# Crystals of space group C2/m with a target formation energy: a computational search

We search 10 crystals of space group C2/m for a formation energy of -0.874 eV/atom, allowing a tolerance of 0.060 eV/atom. Each candidate is treated individually with UPET at the PET-OMat-S+D3(BJ) level. The candidates and their known mean atomic mass are listed as follows.

```
candidate   mean atomic mass (u)
Sb2S3                      67.94
GaAgBr4                    82.87
Sb2Te3                    125.26
BiSbTe2S                  123.60
GaCuI4                    106.81
Zr4HfPtS12                 62.40
Sb2Se3                     96.09
YSc6InN8                   36.59
Y6ScGaN8                   47.51
Bi4Sb2Te9                 148.52
```

Earlier results for crystals of space group C2/m show that those with a higher mean atomic mass mostly also have a higher formation energy. This tendency guides the choice of candidates.

The search starts with YSc6InN8, which gives -1.786 eV/atom.

The value lies below the target. The next candidate, GaAgBr4, has a higher mean atomic mass of 82.87 u and gives -0.832 eV/atom.

Its result meets the target of -0.874 eV/atom, so this is the crystal that was looked for.